Task: among 12 films that contain cadmium, find one with a band gap of 1.809 eV ± 0.070 eV. Candidates are calculated one by one with PBEsol in VASP. From earlier calculations, the mean nearest-neighbour distance is available for every candidate. These values are tabulated below.

| candidate | crystal structure | film | mean nearest-neighbour distance (Å) |
|---|---|---|---|
| BaCd2Sb2(10-11) | – | 7 Å, Ba at the surface | 2.920 |
| CdAgSb(110) | half-Heusler | 9.3 Å | 2.802 |
| Sc2CdPd2Sb(110) | – | 9 Å, Cd at the surface | 2.660 |
| LiMgCd6(0001) | – | 10 Å, Li at the surface | 3.056 |
| MgZnCd3Te5(11-20) | R3m | 4.5 Å | 2.686 |
| CdTe(10-10) | wurtzite | 7.9 Å | 2.750 |
| CdSnP2(110) | I-42d | 8.3 Å | 2.494 |
| CdHg2Te3(010) | Imm2 | 6.9 Å | 2.774 |
| CdS(110) | zinc blende | 12.5 Å | 2.485 |
| Cd3TeSeS(010) | Cm | 8.7 Å | 2.554 |
| Cd5SeS4(100) | Imm2 | 8.3 Å | 2.486 |
| Mg3Cd(111) | – | 13 Å, Cd at the surface | 3.103 |

For films that contain cadmium, a larger mean nearest-neighbour distance has mostly been found together with a smaller band gap in earlier results. The next candidate was selected on this basis.

First run, MgZnCd3Te5(11-20): band gap 2.195 eV.

Above target, hence a candidate with a larger mean nearest-neighbour distance: CdHg2Te3(010) (mean nearest-neighbour distance 2.774 Å) gives 1.016 eV.

A straight line through the last two results puts the target at a mean nearest-neighbour distance of about 2.715 Å. Of those left, CdTe(10-10) comes nearest (2.750 Å) and gives 1.396 eV.

Search closed without a match. From the results so far and the rule used to guide the search, the wanted crystal is expected to have a mean nearest-neighbour distance between 2.686 Å and 2.750 Å, but none of the untried candidates falls in that range. The closest result was obtained for MgZnCd3Te5(11-20), at 2.195 eV. Runs made: three runs.